Among 11 crystals that contain gallium, a crystal with a formation energy of -0.5024 eV/atom, within 0.0300 eV/atom, is sought. The candidates are calculated individually with LDA in GPAW. The candidates and their mean atomic mass, which is already known, are given below.

```
candidate             mean atomic mass (u)
Ga4SbAsP2 (I-4)                      67.19
GaNiPd2 (Pmm2)                       85.31
YGa3 (Cu3Au type)                    74.52
GaBi (R-3m)                         139.35
GaAlP2 (Pmn2_1)                      39.66
NaGaS2 (I-42d)                       39.21
TaGaRu2 (Heusler)                   113.20
Hf3Nb2Ga3 (P6_3/mcm)                116.31
Ga6Mo (Fm-3m)                        73.47
GaIn2As3 (Imm2)                      87.35
ScGaAsP (R3m)                        55.14
```

Earlier results for crystals that contain gallium show that those with a higher mean atomic mass mostly also have a higher formation energy. This relation guides the choice of the next candidate. The first result, for TaGaRu2, is -0.5578 eV/atom. Since the value falls short of the target, the next candidate has a higher mean atomic mass. This is Hf3Nb2Ga3 (116.31 u), which yields -0.4903 eV/atom. This is the crystal that was sought, and the search ends here.